Identification of a crystal with a specified minimum direct gap among crystals that contain germanium

PBE calculations in the unnamed code are used to identify, among 13 crystals that contain germanium, a crystal whose minimum direct gap equals 1.4 eV within 0.1 eV. One candidate is calculated at a time.

The volume per atom of each candidate, as known from earlier calculations, is listed in the following table.

```json
[
  {"candidate": "Sc2Ge3Te3Se3 (C2/m)", "volume per atom (Å³)": 26.2},
  {"candidate": "GeSn3O8 (P-4m2)", "volume per atom (Å³)": 13.4},
  {"candidate": "Zr2GeO6 (P-3m1)", "volume per atom (Å³)": 10.6},
  {"candidate": "GeO2 (I4/mmm)", "volume per atom (Å³)": 21.9},
  {"candidate": "YNbSiGeS8 (I-4m2)", "volume per atom (Å³)": 22.3},
  {"candidate": "GePb4Te2Se3 (Cm)", "volume per atom (Å³)": 31.3},
  {"candidate": "Zn3GeO4 (R3m)", "volume per atom (Å³)": 12.8},
  {"candidate": "GeSnC6 (P-42m)", "volume per atom (Å³)": 9.6},
  {"candidate": "Zn6GeO7 (C2/m)", "volume per atom (Å³)": 10.7},
  {"candidate": "Si7Ge4Sn (Cm)", "volume per atom (Å³)": 22.6},
  {"candidate": "Si4Ge5Sn (I-4m2)", "volume per atom (Å³)": 23.4},
  {"candidate": "Si7Ge (Pm)", "volume per atom (Å³)": 20.8},
  {"candidate": "Si7GeC8 (R3m)", "volume per atom (Å³)": 10.7}
]
```

Candidates are selected on the basis that, for crystals that contain germanium, earlier results mostly link a larger volume per atom with a smaller minimum direct gap.

Calculation of the first candidate, Zn6GeO7, gives 1.6 eV. A larger volume per atom is sought next because the value is too high, and GeSn3O8, with a volume per atom of 13.4 Å³, gives 1.3 eV. With this value, the target of 1.4 eV is reached, and this crystal was taken as the answer after two runs.